**Picking a crystal by its substitution energy: a look at cadmium-doped crystals that contain nickel**

Among 8 cadmium-doped crystals that contain nickel, we calculate the substitution energy of one candidate at a time with PET-OMat-S in UPET 0.3.1, looking for one within 0.060 eV of 1.195 eV.

Previous calculations provide a starting point: the distance to the site's neighbours of each candidate, shown here.

```
candidate	crystal structure	defect	mean distance to neighbours (Å)
InNi3Bi	P-6m2	Cd-doped, cell of 30 atoms	2.78
Al2NiAgRu	I4mm	Cd-doped, cell of 25 atoms	2.91
FeNi3	Cu3Au type	Cd-doped, cell of 32 atoms	2.60
LaMgNi4	F-43m	Cd-doped, cell of 24 atoms	3.00
AlNi7	Fm-3m	Cd-doped, cell of 32 atoms	2.58
Zn2NiPd	Pmmm	Cd-doped, cell of 32 atoms	2.77
NiPd5	P-3m1	Cd-doped, cell of 24 atoms	2.81
Al5Ni3	C2/m	Cd-doped, cell of 32 atoms	2.75
```

The choice is guided by a pattern seen earlier in cadmium-doped crystals that contain nickel. Those whose distance to the site's neighbours is larger mostly have a lower substitution energy.

First up is Cd-doped Al2NiAgRu, and its substitution energy is -0.033 eV. Since the value falls short, we look for a smaller distance to the site's neighbours and choose Cd-doped Al5Ni3, with 2.75 Å. Its result is 1.216 eV. That matches the target of 1.195 eV, so this crystal is the one the search was after.